Among 13 crystals that contain antimony, the task is to find one with a density of 5.20 g/cm³, within 0.10 g/cm³. The density is calculated with PBE in CP2K 2026.2, one candidate at a time.

The following table gives the mean atomic mass of every candidate. These values are known beforehand.

```
candidate,structure,mean atomic mass (u)
ReMo3Sb2S4,Pm,85
Zn3Sb2,Pn-3m,88
CaSb2O6,P-31m,42
Ga3InSb2As2,Cm,90
NiAuSb2,P-3m1,125
AlSb,rock salt,74
PtSb4,Ccce,136
MoSb2,Pnnm,113
Al2SbAs,R3m,63
Zn3WPb3Sb2O14,P321,64
In2SbN,P3m1,91
In3Ag3PbSb,Pm,125
YCd4SbSO3,P4mm,74
```

Since earlier results for crystals that contain antimony mostly pair a higher mean atomic mass with a higher density, the mean atomic mass of each candidate serves as a guide to its density.

A first calculation for MoSb2 gives a density of 7.62 g/cm³. This is too high, so the next candidate has a lower mean atomic mass: AlSb, whose mean atomic mass is 74 u. It gives 5.13 g/cm³. This meets the target: AlSb gives 5.13 g/cm³. In total, two runs were needed.